# Finding the pressure that gives SnPbAs2 (R3m) a target lattice parameter c

Which pressure gives SnPbAs2 (R3m) a lattice parameter c of 25.6438 Å, within 0.0500 Å? We address this with LDA calculations in SIESTA. Calculations are available only at 0, 1, 2 and 4 GPa.

We begin with 0 GPa, which gives 26.3459 Å. The result to date is too high. The next step follows from the fact that pressure usually shortens the lattice parameters. Setting 1 GPa gives 25.9088 Å. We draw a straight line through the last two results. It reaches the target at about 1.6 GPa. At 2 GPa, the nearest option, we obtain 25.6188 Å. This is within the tolerance, so no further run is needed.